Selecting from crystals of space group I-42d that contain tellurium by elastic constant C33

We search 8 crystals of space group I-42d that contain tellurium for one with an elastic constant C33 of 19.44 GPa to within 2.00 GPa. Candidates are calculated one after another using PET-MAD-S 1.6 in UPET 0.3.1.

As a starting point, the table below gives the formation energy of each candidate, taken from earlier calculations.

```
candidate,formation energy (eV/atom)
TlCuTe2,-0.195
NaAlTe2,-0.854
AgInTe2,-0.379
GaAgTe2,-0.354
GaCuTe2,-0.359
Cu2TeS,-0.198
YCuTe2,-0.851
Ga2GeTe,-0.247
```

For crystals of space group I-42d that contain tellurium, earlier results indicate that the elastic constant C33 is mostly higher when the formation energy is higher. The search makes use of this.

A first calculation for TlCuTe2 yields 58.73 GPa. With the result above the target, we continue with YCuTe2, whose formation energy is lower at −0.851 eV/atom. It gives 42.60 GPa. Since the result is too high, the next candidate should have a lower formation energy. We choose NaAlTe2, with −0.854 eV/atom, and obtain 20.30 GPa. This value agrees with the target of 19.44 GPa within the tolerance, so this crystal is the one looked for.